### Finding a crystal of a chosen formation energy among crystals that contain hafnium

The 10 candidates are crystals that contain hafnium, and the aim is a formation energy of −0.578 eV/atom within 0.030 eV/atom. Calculations use PET-OMat-S in UPET 0.3.1, one candidate per run. Earlier calculations give the following values of mean nearest-neighbour distance for the candidates.

```
candidate    structure  mean nearest-neighbour distance (Å)
HfVSi2          Pmn2_1                               2.5028
Hf2W2N5           C2/m                               2.1125
HfPd6Si3Ge3      P-6m2                               2.5314
Hf2CrN3         I4/mmm                               2.1431
Hf2Nb2AlN5      I4/mmm                               2.1448
Hf2SiC            Pmmn                               2.3425
KLiHfN2          P-4m2                               2.2462
Zr3HfSi3Ge          Pm                               2.6237
HfTa2Nb2N5        Amm2                               2.1941
Hf3ZnGa3Co2        P-6                               2.5585
```

Earlier results for crystals that contain hafnium show that those with a larger mean nearest-neighbour distance mostly have a higher formation energy. This was used to guide the choice. A first calculation, for Hf3ZnGa3Co2, gives −0.494 eV/atom. The value lies above the target. A smaller mean nearest-neighbour distance is therefore sought, and HfVSi2, at 2.5028 Å, gives −0.590 eV/atom. With this, a crystal matching the target of −0.578 eV/atom is identified. The search ends here.